**A screen of crystals that contain iron by maximum zone-centre phonon frequency without LO shift**

Which of 13 crystals that contain iron had a maximum zone-centre phonon frequency without LO shift of 273.3 cm⁻¹, within 10.0 cm⁻¹? The maximum zone-centre phonon frequency without LO shift was calculated for one candidate at a time with PET-OMat-S in UPET 0.3.1. For each candidate, the mean atomic mass was known beforehand:

| candidate | mean atomic mass (u) |
|---|---|
| Sr2LaFeO6 (R-3) | 46.60 |
| Fe2CoAg (Pmmm) | 69.62 |
| MnFe2Ni9 (P-3m1) | 57.91 |
| Ga2FePt4Re (R-3m) | 145.23 |
| Fe2CoNi3Pt2 (Pmm2) | 92.11 |
| Fe7Ni (C2/m) | 56.20 |
| FeBiTe3 (cubic perovskite) | 129.53 |
| KLaTaFeO6 (F-43m) | 51.08 |
| NbFeBi (half-Heusler) | 119.24 |
| Fe3CoNi (Fmm2) | 57.03 |
| MnFe2Ni3 (Pmmm) | 57.12 |
| InFe3 (Cu3Au type) | 70.59 |
| FeTeSe (Pmn2_1) | 87.47 |

This rule held for crystals that contain iron in earlier results: those with a higher mean atomic mass mostly had a lower maximum zone-centre phonon frequency without LO shift. It shaped the order of the search. The first candidate was Ga2FePt4Re, with a maximum zone-centre phonon frequency without LO shift of 242.6 cm⁻¹. With the result too low, the next pick was FeBiTe3, whose mean atomic mass was lower at 129.53 u. It gave 218.1 cm⁻¹. The value for FeBiTe3 ended up further from the target, so the mean atomic mass evidently did not settle everything. The search proceeded. With the result too low, the next pick was NbFeBi, whose mean atomic mass was lower at 119.24 u. It gave 243.1 cm⁻¹. Since the value was below the target, Fe2CoNi3Pt2 was tried next, with a lower mean atomic mass of 92.11 u. The result was 254.9 cm⁻¹. According to a linear estimate, the target corresponded to a mean atomic mass of about 49.81 u. The best match left was KLaTaFeO6, at 51.08 u, giving 833.4 cm⁻¹. Fitting a straight line to the two latest results gave a mean atomic mass of about 90.80 u. The nearest remaining candidate, FeTeSe with 87.47 u, yielded 275.1 cm⁻¹. This was the crystal in question, since its value lay within the tolerance of the target.